The question is which thickness of a film with (001) faces brings the minimum direct gap of MgZnO2 (I4_1/amd) to 2.94 eV, within 0.01 eV. Calculations with PBEsol in SIESTA 5.4.2 answer it. Before these calculations, each structure was relaxed with r2SCAN. The set of possible settings is limited to 4.3, 6.4, 8.5 and 10.6 Å.

Starting at 6.4 Å yields 2.88 eV. The value falls short of the target. One run cannot show which way to go. A second run at 4.3 Å gives 2.85 eV. That step led away from the target. A run on the other side, at 10.6 Å, gives 2.94 eV. This meets the target of 2.94 eV within the tolerance. The search stops after three runs.